### Target density for Ti2SiGe (C2/m): search over biaxial strain in the (001) plane

Using CP2K 2026.2 with PBE, we vary the biaxial strain in the (001) plane for Ti2SiGe (C2/m) until its density comes to 5.212 g/cm³, within 0.008 g/cm³. We can run the calculation at -1, 0, +1 and +2 %, but not at any other setting.

The search begins at +1 %, which gives 5.157 g/cm³. Setting 0 % is tried next and gives 5.213 g/cm³. The choice follows from the last result being too low, since stretching a crystal usually lowers its density. That meets the target of 5.212 g/cm³ within the tolerance. The search ends after two runs.